The goal is a crystal with a band gap of 5.25 eV, within 0.20 eV, from among 12 crystals that contain germanium. Each candidate is computed separately using HSE06 in the unnamed plane-wave code. The structures used here are those obtained by relaxation with PBEsol.

The candidates and their known mean atomic masses are listed here.

<table>
<tr><th>candidate</th><th>mean atomic mass (u)</th></tr>
<tr><td>MnCoRhGe (F-43m)</td><td>72.4</td></tr>
<tr><td>GeO2 (P6_222)</td><td>34.9</td></tr>
<tr><td>Hf2TiGeO8 (Pm)</td><td>50.5</td></tr>
<tr><td>K2Ag2SiGeO6 (C2)</td><td>40.9</td></tr>
<tr><td>Ge2SeS3 (P1)</td><td>53.4</td></tr>
<tr><td>GeTe (wurtzite)</td><td>100.1</td></tr>
<tr><td>Si2GeN4 (P2_1/m)</td><td>26.4</td></tr>
<tr><td>CoGe2 (I4/mcm)</td><td>68.1</td></tr>
<tr><td>GaGeBiSe4 (I-4m2)</td><td>95.3</td></tr>
<tr><td>SrTi2GeO6 (P4/mmm)</td><td>35.2</td></tr>
<tr><td>AgGeAs (P4_2/mmc)</td><td>85.1</td></tr>
<tr><td>Si7Ge (Cm)</td><td>33.7</td></tr>
</table>

In earlier results for crystals that contain germanium, the mean atomic mass and the band gap mostly move in opposite directions: a higher mean atomic mass comes with a smaller band gap. The search uses this.

1. Starting with AgGeAs, the result is 0.00 eV.
2. This is too low, so a crystal with a lower mean atomic mass is next: Si2GeN4, with 26.4 u. It gives 5.22 eV.

This is the crystal sought. The search ends after two runs.